Screening crystals of space group Pm-3m by longitudinal speed of sound

Among 14 crystals of space group Pm-3m, we looked for one with a longitudinal speed of sound of 4.9 km/s, allowing 0.2 km/s, and evaluated the candidates one by one with PET-OMAD-S in UPET.

From earlier calculations, the candidates have the following values of mean nearest-neighbour distance.

| candidate | mean nearest-neighbour distance (Å) |
|---|---|
| ScTi3N4 | 2.129 |
| ScZr3N4 | 2.264 |
| NaLi3Br4 | 2.785 |
| Rb3KF4 | 2.776 |
| Pb4TeSe3 | 3.102 |
| LuRh3B | 2.233 |
| Y3PbC | 2.630 |
| Ti3NbH8 | 1.905 |
| SrSn3Te4 | 3.191 |
| Rb4ICl3 | 3.397 |
| GaCd3N | 2.458 |
| Ti3AlC | 2.242 |
| ScHf3N4 | 2.242 |
| Mg8Si3Sn | 2.770 |

Since crystals of space group Pm-3m with a larger mean nearest-neighbour distance have mostly shown a lower longitudinal speed of sound in earlier results, the candidates are chosen with this in mind.

For Ti3AlC, the first candidate, the longitudinal speed of sound is 8.0 km/s. Since the result is too high, we chose NaLi3Br4, whose mean nearest-neighbour distance is larger at 2.785 Å, and obtained 3.8 km/s. The last two results, taken on a straight line, call for a mean nearest-neighbour distance near 2.643 Å, and the best match remaining, Y3PbC with 2.630 Å, gives 4.8 km/s. This is within the tolerance, so the crystal sought has been found after three runs.